We sought the pressure at which the c-axis product of resistivity and mean free path of Sc (hcp) reaches 4.742 ×10⁻¹⁶ Ω m², within 0.020 ×10⁻¹⁶ Ω m², using PBEsol calculations in the unnamed code. Only the settings 0, 1.5, 3 and 4.5 GPa are accessible in the present set of runs.

A first calculation at 0 GPa results in 5.059 ×10⁻¹⁶ Ω m². 1.5 GPa was tried next, because the first run, made at the end of the range of settings, gave a value that was too high and left candidates on one side only. It gave 4.935 ×10⁻¹⁶ Ω m².

At 4.5 GPa, the setting closest to the linear estimate of 3.8 GPa, the result is 4.729 ×10⁻¹⁶ Ω m². Since this result is within the tolerance, no further runs were needed. In total, the search took three runs.